A density of states near the Fermi level of 0.25 states/eV per atom, within 0.01 states/eV per atom, is targeted for CuAuSb2 (P-3m1) by varying the thickness of a film with (10-10) faces. All runs were made in Quantum ESPRESSO with PBE. Runs can only be performed at the following settings: 3.8, 7.5, 11.3 and 15.1 Å.

A first calculation was made at 7.5 Å, giving 0.29 states/eV per atom.

As the result is too high and the direction is not yet clear from one point, 3.8 Å was tried as well. This gives 0.25 states/eV per atom.

With this, the tolerance is satisfied and the search was stopped.